### Finding the pressure at which ScB2 (P6/mmm) reaches a target density

Calculations with LDA in GPAW 26.7.0 are used to find the pressure at which the density of ScB2 (P6/mmm) equals 4.10 g/cm³ to within 0.02 g/cm³. Only the settings 0, 5, 10, 15 and 20 GPa were available for the runs.

First, 0 GPa is tried, giving 3.85 g/cm³. It is known that pressure raises the density. With the present value too low, the next run therefore uses 10 GPa, which yields 4.02 g/cm³. The last two runs, joined by a straight line, place the target at about 14.7 GPa. At 15 GPa, the nearest setting to that, the result is 4.10 g/cm³. This is within the tolerance, so the search ends here.